Calculations with LDA in GPAW are performed on one candidate at a time to find which of 13 crystals that contain boron has a minimum direct gap of 1.13 eV, within 0.08 eV. Prior to these calculations, the structures were relaxed with r2SCAN.

Known values of the mean atomic mass for the candidates are collected in the following table.

```
candidate   structure  mean atomic mass (u)
Al4GaB3As8         Cm                  50.6
B4Sb3P          P-43m                  54.9
InCu2BS4          I-4                  47.6
Sc3AlB2N6          Cm                  22.3
Sc3Al2BN6        Amm2                  23.6
Ga2BSbAs2        P3m1                  70.3
BPS4              I-4                  28.3
B2SbAs             Cm                  54.6
B6AsN5             Cm                  17.5
B5Sb3As2         Imm2                  56.9
YScB4N6            Cm                  21.8
Ga7BN8             Pm                  38.2
ZrBN2Cl         I-4m2                  33.1
```

In earlier results for crystals that contain boron, crystals with a higher mean atomic mass were mostly found to have a smaller minimum direct gap, and this was taken into account in choosing the next candidate.

The search is begun with B2SbAs, giving 0.61 eV.

To raise the result, a crystal with a lower mean atomic mass is selected: InCu2BS4 (47.6 u). Its calculation yields 1.13 eV.

This crystal is therefore the one that was sought, and the search was concluded after two runs.